This search varies the pressure for VW4Si10 (I4/mmm). The target density is 8.86 g/cm³, within 0.02 g/cm³. Each run is a calculation with PBE in SIESTA. Calculations can be done at 0, 2, 4, 6 and 8 GPa and at no other setting.

First run at 0 GPa. Result: 8.69 g/cm³.
Result so far: too low. From physics, pressure raises the density. The search therefore continues with 2 GPa, which gives 8.78 g/cm³.
A straight line through the last two runs reaches the target at about 3.8 GPa. The nearest available setting is 4 GPa. It gives 8.86 g/cm³.
This lies within the tolerance. The search is complete after three runs.